One candidate at a time, the density of 12 crystals of space group C2/m that contain sulfur is calculated with PET-OMAD-S in UPET 0.3.1 until one comes to 5.865 g/cm³, within 0.200 g/cm³.

Each candidate's mean atomic mass is available in advance, as listed here.

| candidate | mean atomic mass (u) |
|---|---|
| CdSbS2Br | 75.6 |
| NaSbS2 | 52.2 |
| CdCuS2 | 60.0 |
| LaAg2PS4 | 64.2 |
| Ge4SnSe4S | 75.7 |
| TiW2SnS8 | 65.9 |
| Ge6Te3Se2S | 84.0 |
| K2Ag4S3 | 67.3 |
| Pb6Te3Se2S | 151.3 |
| Na3YIn2S6 | 48.3 |
| HfW2SnS8 | 76.8 |
| Pb5Se3S2 | 133.7 |

Among crystals of space group C2/m that contain sulfur, a higher mean atomic mass mostly goes with a higher density, according to earlier results. The search uses this.

The search starts with CdSbS2Br, which gives 5.253 g/cm³. This is too low, so the next candidate has a higher mean atomic mass: Ge6Te3Se2S, with 84.0 u. It gives 6.032 g/cm³. This is the crystal that was looked for, after two runs.